The bulk modulus as a criterion for choosing among crystals that contain barium

There are 9 crystals that contain barium to choose from. We look for one with a bulk modulus of 43.20 GPa, within 5.00 GPa, calculating one candidate at a time with PBEsol in GPAW.

The table below lists the formation energy of each candidate, as known from earlier calculations.

| candidate | formation energy (eV/atom) |
|---|---|
| BaTiO3 (cubic perovskite) | -3.18 |
| BaSrTiO4 (I4mm) | -3.08 |
| Ba2TeS5 (Cmm2) | -1.14 |
| BaSrHfTiO6 (I-4) | -3.29 |
| Ba2TiPbO6 (Fm-3m) | -2.48 |
| BaTaO3 (cubic perovskite) | -2.96 |
| Ba3SeO2 (P-3m1) | -2.28 |
| Ba2TaAlO6 (Fm-3m) | -3.08 |
| BaSrTe2O6 (Pm) | -2.00 |

Among crystals that contain barium, a higher formation energy has in earlier results mostly gone together with a lower bulk modulus. The search draws on this tendency.

The first candidate is BaSrTiO4. Its bulk modulus comes out as 125.56 GPa. Too high a result points to a crystal with a higher formation energy. The choice is BaSrTe2O6, with -2.00 eV/atom. It yields 51.40 GPa. The result exceeds the target. We therefore turn to Ba2TeS5, whose formation energy of -1.14 eV/atom is higher. Its value is 40.91 GPa. This lies within the tolerance. This crystal is the one that was sought.